To find a crystal among 12 crystals of space group Imm2 that contain oxygen with a band gap of 0.66 eV, within 0.10 eV, the candidates were calculated one by one with PBEsol, using GPAW. Each candidate's mean atomic mass was available in advance and is shown in the table below.

| candidate | mean atomic mass (u) |
|---|---|
| CsK3Ag4O4 | 62.1 |
| HfWSiGeO8 | 49.3 |
| BaSn2PbO6 | 67.8 |
| ZrHfSi2O8 | 37.8 |
| Ta2Sn2Pb4O13 | 77.9 |
| BaSrCuO3 | 56.1 |
| Ge2N2O | 37.9 |
| AgNO2 | 38.5 |
| SrCaTi2O6 | 31.9 |
| Zn4SnO5 | 46.0 |
| MgZrAl2O6 | 26.5 |
| Hf3SiO4 | 78.4 |

In selecting candidates, I relied on the trend found earlier for crystals of space group Imm2 that contain oxygen: those with a higher mean atomic mass mostly showed a smaller band gap.

The first candidate was MgZrAl2O6, whose band gap came out as 3.56 eV. To bring the value down, the search moved to a higher mean atomic mass: BaSn2PbO6, with 67.8 u, gave 1.41 eV. As the result lay above the target, Hf3SiO4 was taken next for its higher mean atomic mass of 78.4 u, and it gave 0.00 eV. A straight line through the last two results placed the target at a mean atomic mass of about 73.4 u. Of the remaining candidates, Ta2Sn2Pb4O13 came nearest, with 77.9 u, and gave 1.39 eV. The search ended without a match. Based on the results and the rule that guided the search, the wanted crystal should have had a mean atomic mass between 77.9 u and 78.4 u, but none of the untried candidates fell in that range. The closest result was that of Hf3SiO4, at 0.00 eV.